## The biaxial strain in the (001) plane at which MgZnF4 (Cmmm) reaches a target mean nearest-neighbour distance

We searched for the biaxial strain in the (001) plane at which the mean nearest-neighbour distance of MgZnF4 (Cmmm) equals 2.067 Å to within 0.002 Å. All runs used revPBE as implemented in SIESTA. Calculations are available only at -2, -1, 0, +1 and +2 %.

At +2 %, the first calculation gave 2.077 Å. So far the result is too high. It is known that stretching a crystal usually moves its atoms apart. The search therefore moves to +1 %. There the value is 2.076 Å.

The direction was right, but the step too small. We therefore continued to 0 % and obtained 2.068 Å. This meets the tolerance. In total, the search required three runs.